# Search for the biaxial strain in the (0001) plane that sets the mean nearest-neighbour distance of MoSe2 (P6_3/mmc)

At what biaxial strain in the (0001) plane does the mean nearest-neighbour distance of MoSe2 (P6_3/mmc) reach 2.5102 Å, within 0.0009 Å? Calculations with PBE+D3(BJ) in VASP are used to answer this. Calculations are available only at -3, -2, -1 and 0 %.

We start at 0 %, which gives 2.5278 Å.

So far the value is too high. The next setting, -1 %, is chosen on the side indicated by the fact that stretching a crystal usually moves its atoms apart, and it gives 2.5217 Å.

A straight line through the two latest runs meets the target at roughly -2.9 %. The next run is therefore at -3 %, the nearest available setting, giving 2.5105 Å.

The result lies within the tolerance, so the search stops here.